# Matching a desired volume per atom across crystals that contain lead

The aim is to identify one of 12 crystals that contain lead with a volume per atom of 11.93 Å³, accurate to 0.80 Å³, and PBE calculations in VASP are carried out candidate by candidate.

The following table records the mean atomic mass, already known for every candidate.

```
candidate,structure,mean atomic mass (u)
Sr2HfPbO6,P4/mmm,65.69
BaHfSnPbO6,I-4,73.77
AgAuPb6,R-3m,193.50
Pb5Te2SeS2,I4mm,143.43
BaTl2Co3Pb4,Cmcm,155.17
Hg6PbSe7,R3m,140.25
LuTaPb2O6,R3,86.63
SnPbB2O6,R-3,44.35
BaZr2PbO6,Cmcm,62.30
SnPbSeS,P4/mmm,109.24
Pb4Te3Se,Pm-3m,161.32
Si7PbC8,P3m1,31.24
```

For crystals that contain lead, earlier results show that the mean atomic mass and the volume per atom mostly rise together, with a higher mean atomic mass usually coinciding with a larger volume per atom, and the search made use of this.

The first candidate is BaTl2Co3Pb4, whose volume per atom comes out as 24.53 Å³.

Too high a result leads next to BaHfSnPbO6, whose mean atomic mass of 73.77 u is lower, and the calculation gives 14.40 Å³.

A straight line through the last two results puts the target at a mean atomic mass of about 53.92 u. Of the remaining candidates, BaZr2PbO6 comes nearest with 62.30 u, and it gives 14.80 Å³.

That BaZr2PbO6 moves the result away from the target shows the limits of the rule of thumb, since the mean atomic mass is not all that counts. As the result exceeds the target, the search turns to a crystal with a lower mean atomic mass, namely SnPbB2O6 (44.35 u), and obtains 12.56 Å³.

The crystal thus satisfies the requirement, and the search concluded after four runs.